The target was a minimum direct gap of 4.2 eV, within 0.2 eV. The candidates were 9 crystals of space group Fm-3m. I calculated one at a time, with HSE06 in VASP. I didn't relax the structures with the method used here. They had been relaxed with PBE beforehand.

These are the known mean atomic masses of the candidates:

\begin{tabular}{lr}
\hline
candidate & mean atomic mass (u) \\
\hline
Li2LuInI6 & 106.5 \\
ScTaPb2S6 & 83.3 \\
SrTi2PbO6 & 48.7 \\
Cs2RbGaF6 & 53.5 \\
Sr2HfPbO6 & 65.7 \\
Li2ScInI6 & 93.5 \\
Tl2SiF6 & 61.2 \\
Ba2ScNbO6 & 50.9 \\
ScPb2SbO6 & 67.7 \\
\hline
\end{tabular}

Earlier results help here. For crystals of space group Fm-3m, those with a higher mean atomic mass mostly show a smaller minimum direct gap. So the mean atomic mass guides the search.

First up was Li2LuInI6. The result was 2.9 eV. The result was below the target. So I went to a lower mean atomic mass and chose Li2ScInI6 (93.5 u). That gave 2.5 eV. The rule of thumb failed for Li2ScInI6. Its result moved away from the target, so mean atomic mass doesn't decide everything. The search went on. To bring the result up toward the target, we choose a lower mean atomic mass: ScTaPb2S6 with 83.3 u, giving 0.8 eV. The result for ScTaPb2S6 moved away from the target, against the rule of thumb. So mean atomic mass isn't all that counts. I carried on with the search. Being too low, the value calls for a lower mean atomic mass. For Ba2ScNbO6, with 50.9 u, the result is 4.1 eV. That matches 4.2 eV within the tolerance. This is the one. It took four runs.